**Matching a specified density among crystals of space group P4/mmm that contain fluorine**

The question is which of 11 crystals of space group P4/mmm that contain fluorine has a density equal to 3.04 g/cm³ to within 0.20 g/cm³. Candidates are calculated one after another with PBE, using CP2K 2026.2. The mean atomic mass of each candidate is already known and is listed below.

| candidate | mean atomic mass (u) |
|---|---|
| RbWN2F | 63 |
| RbWAs2F | 88 |
| Sr2SbF | 79 |
| CaMgF4 | 23 |
| SrZnF4 | 38 |
| KWN2F | 54 |
| NbOF2 | 37 |
| BiCl2F | 75 |
| InH2F | 34 |
| GaH2F | 23 |
| CsWN2F | 73 |

In earlier results for crystals of space group P4/mmm that contain fluorine, crystals with a higher mean atomic mass mostly also had a higher density, and this is used to direct the search.

For Sr2SbF, the first crystal calculated, the density comes out as 4.34 g/cm³. Above target. Selecting a lower mean atomic mass: RbWN2F, mean atomic mass 63 u, result 7.50 g/cm³. RbWN2F moves the result in the wrong direction. The rule based on mean atomic mass does not hold in this case, and the search is continued. Since the value exceeds the target, the search moves to a lower mean atomic mass. CaMgF4, at 23 u, gives 3.12 g/cm³. The value lies within the tolerance around the target of 3.04 g/cm³, so this crystal is the one sought.